# The pressure needed for a target c-axis Drude plasma energy in OsO2 (rutile)

We want the pressure at which OsO2 (rutile) has a c-axis Drude plasma energy of 3.466 eV, to within 0.007 eV. To find it we run PBEsol in VASP 6.6.1 at several settings. The setup allows runs at 0, 5, 10 and 15 GPa and at nothing in between.

Starting point: 0 GPa, which gives 3.372 eV. The first run sat at one end of the available range and came out too low, so only settings on one side remain. The next run uses 5 GPa and gives 3.421 eV. A straight line through the last two runs reaches the target at about 9.6 GPa. The nearest setting we can use is 10 GPa, and it gives 3.461 eV. This is close enough to the target of 3.466 eV, and the search stops after three runs.